# The minimum direct gap of crystals that contain gallium and the choice of one crystal to match a target

The exercise asked which of 10 crystals that contain gallium had a minimum direct gap of 0.68 eV, within 0.08 eV. The minimum direct gap was calculated with PBE in ABINIT, one candidate at a time. From earlier calculations, the volume per atom was available for all candidates, as shown here.

\begin{tabular}{lrr}
\hline
candidate & structure & volume per atom (Å³) \\
\hline
GaAlSb2 & R3m & 30.1 \\
Cs2Ga2SO3 & R-3m & 22.9 \\
YAlGa4N6 & Cm & 12.5 \\
Al3Ga2InSb6 & P31m & 31.0 \\
LiGaO2 & R-3m & 9.1 \\
GaInN2 & Pmn2\_1 & 13.8 \\
ScGaCu2O4 & P-3m1 & 12.2 \\
GaAlP2 & R3m & 20.9 \\
ScGa2InN4 & P3m1 & 13.6 \\
GaAlAs2 & R3m & 23.6 \\
\hline
\end{tabular}

Earlier data on crystals that contain gallium showed a larger volume per atom mostly paired with a smaller minimum direct gap. The next candidate was chosen with this in mind. The first candidate was LiGaO2, whose minimum direct gap came out as 3.99 eV. Being too high, the result led to the choice of Al3Ga2InSb6, a crystal with a larger volume per atom of 31.0 Å³, which yielded 0.20 eV. Treating the last two results as lying on a straight line suggested a volume per atom of about 28.2 Å³, so GaAlSb2, with 30.1 Å³, was calculated next, yielding 0.16 eV. The result for GaAlSb2 moved away from the target, against the rule of thumb, so volume per atom was not all that counted. The search went on. Since the value was below the target, the search moved to a smaller volume per atom with GaAlAs2, at 23.6 Å³, which gave 0.67 eV. The result was within the tolerance of the target, which identified this crystal as the one sought.